Using VASP and PBEsol+U, the band gap of 8 crystals that contain nickel is calculated one candidate at a time until a value of 4.613 eV within 0.200 eV is found. The crystal structures had been relaxed beforehand with PBEsol.

The table below lists the known mean atomic mass of each candidate.

```
candidate          mean atomic mass (u)
Pr2TiNiO6 (Fm-3m)                  48.4
NiO (P4_2/mmc)                     37.3
GdNi5 (P6/mmm)                     75.1
ZnCdNi4O8 (I-4)                    38.6
AlNiF5 (Immm)                      25.8
KNiF3 (I4/mcm)                     31.0
GdCo3Ni2 (Cmmm)                    75.2
ZnCdNi4O8 (F-43m)                  38.6
```

Earlier results for crystals that contain nickel show that those with a higher mean atomic mass mostly have a smaller band gap. For crystals that contain nickel, this is used to guide the choice. The band gap of ZnCdNi4O8 (F-43m), taken first, comes out as 0.000 eV. As the last value lies below the target, AlNiF5, with a lower mean atomic mass of 25.8 u, follows. It yields 4.821 eV. The last two results, joined by a straight line, point to a mean atomic mass of about 26.4 u. The candidate KNiF3, with 31.0 u, lies closest and gives 4.304 eV. No crystal was found. The mean atomic mass sought was narrowed to the range from 25.8 u to 31.0 u by the results and the guiding rule, and no untried candidate falls within it. The closest value, 4.821 eV, was recorded for AlNiF5.